In this exercise, the strain along [100] under uniaxial stress is varied until the density of Zn2Pb3Te4Se (C2/m) lies within 0.01 g/cm³ of 6.93 g/cm³. The density is calculated with r2SCAN in the unnamed plane-wave code. Runs can only be set up at the following settings: -0.8, 0, +0.8 and +1.6 %.

The first run, at 0 %, gives 6.90 g/cm³.

So far the result is too low, and it is known that stretching a crystal usually lowers its density. The search therefore continues with −0.8 % and obtains 6.93 g/cm³.

This result lies within the tolerance, and the search ends here.